**Finding the strain along [100] under uniaxial stress that gives WSO (Cmmm) the wanted mean nearest-neighbour distance**

The goal is a mean nearest-neighbour distance of 2.156 Å for WSO (Cmmm), within 0.001 Å. We vary the strain along [100] under uniaxial stress and calculate each setting with PBE in SIESTA. Only -1, 0, +1 and +2 % are available as settings for the runs.

Our first run uses 0 % and returns 2.141 Å. So far the result is too low. We know that stretching a crystal usually moves its atoms apart, so the next run uses +2 % and gives 2.156 Å. This lies within the tolerance, so the search stops here after two runs.